At which pressure does the maximum atomic spin moment of MnAu2 (I4/mmm) reach 3.647 μB, to within 0.009 μB? Calculations with LDA in Quantum ESPRESSO 7.5 are used to find out. The geometries were not relaxed with the method used here but beforehand with PBE. The choice of settings is limited to 0, 5, 10 and 15 GPa, and no further values can be calculated.

At 10 GPa, the starting point, the result is 3.695 μB. The result exceeds the target, but it does not tell us which way to go. A second run at 5 GPa gives 3.754 μB. Drawing a straight line through the last two results, we expect the target at about 14.1 GPa. The nearest setting we can use is 15 GPa. It gives 3.641 μB. The result falls within the tolerance, so no further runs are needed. In all, three runs were made.